For ScInN2 (P3m1), the mean nearest-neighbour distance depends on the biaxial strain in the (0001) plane. The aim is a mean nearest-neighbour distance of 2.116 Å, within 0.001 Å. We calculate it with r2SCAN in the unnamed code. The choice of setting is limited. A run can be made at -3, -2, -1 and 0 % only.

The first run, at -2 %, gives 2.106 Å.

So far the result is too low. It is known that stretching a crystal usually moves its atoms apart. The search therefore moves to -1 %. The value there is 2.113 Å.

The last step went the right way, but not far enough. The next run is at 0 %, further on. It gives 2.118 Å.

No available setting meets the target. The results for -1 % and 0 % enclose 2.116 Å, yet both fall outside the tolerance. Of these, 0 % comes nearest, with 2.118 Å. Linear interpolation places the target at about -0.4 %.